We search 9 crystals of space group R3m that contain phosphorus for a minimum direct gap of 1.7 eV, within 0.1 eV, calculating one candidate at a time with PBEsol in Quantum ESPRESSO. The geometries were taken from an earlier relaxation with PBE. The table below gives the known mean atomic mass of every candidate.

```
candidate    mean atomic mass (u)
Al5In2As5P2                    57
AlInP2                         51
GaAlP2                         40
Ga4As3P                        67
GaIn3P4                        67
Li2ZnCdP2                      42
GaInP2                         62
Al5Ga2As5P2                    51
Ga5As2P3                       59
```

Earlier results for crystals of space group R3m that contain phosphorus show that those with a higher mean atomic mass mostly have a smaller minimum direct gap. This trend guides the choice of candidates. A first calculation for Ga5As2P3 gives 0.7 eV. The result falls short of the target. The next candidate therefore has a lower mean atomic mass: GaAlP2 (40 u), which gives 1.7 eV. With a result inside the tolerance, this is the crystal sought, found after two runs.